Finding the strain along [010] under uniaxial stress that gives CrMo3O12 (Pm) the right uniaxial stress

The question is which strain along [010] under uniaxial stress gives CrMo3O12 (Pm) a uniaxial stress of 0.92 GPa, within a tolerance of 0.20 GPa. Each step is a calculation with rVV10, carried out in the unnamed code. Because runs can only be performed at -1, -0.5, +0.5 and +1 %, the question comes down to choosing among these settings.

Starting at −0.5 %, the calculation returns −0.89 GPa. So far the result is too low. Physics offers a guide here: more stretching needs more tensile stress. Following that hint, the next run uses +1 % and yields 1.86 GPa. A linear estimate from the last two runs points to roughly +0.49 %, so the next run uses the nearest available setting, +0.5 %, and yields 0.93 GPa. That falls inside the tolerance, which brings the search to a close.